Among 12 crystals of space group C2/m, we look for a mean nearest-neighbour distance of 2.8998 Å. Anything within 0.0300 Å will do. The mean nearest-neighbour distance comes from PBE calculations in the unnamed plane-wave code, done for one candidate after another. Below is the known mean atomic mass of each candidate.

```
candidate   mean atomic mass (u)
Al2Cu2Pt                      75
CuAgPd2                       96
Cd3CuO4                       58
Sc4AlN5                       28
Y2Sc2InN5                     45
CsLuAg8Sb4                   118
AgAuPd2                      129
Zn6GeO7                       41
Ge4Sn                         82
MgSnO3                        38
Sc4GaN5                       32
Sc4InN5                       36
```

In earlier results for crystals of space group C2/m, mean atomic mass and mean nearest-neighbour distance mostly rise together. So we pick candidates by their mean atomic mass.

1. We begin with CuAgPd2. Its calculated mean nearest-neighbour distance is 2.7087 Å.
2. Since the value is too low, a crystal with a higher mean atomic mass is chosen next. This is CsLuAg8Sb4, with 118 u, and it gives 2.9025 Å.

CsLuAg8Sb4 gives 2.9025 Å. That meets the target of 2.8998 Å. It took two runs.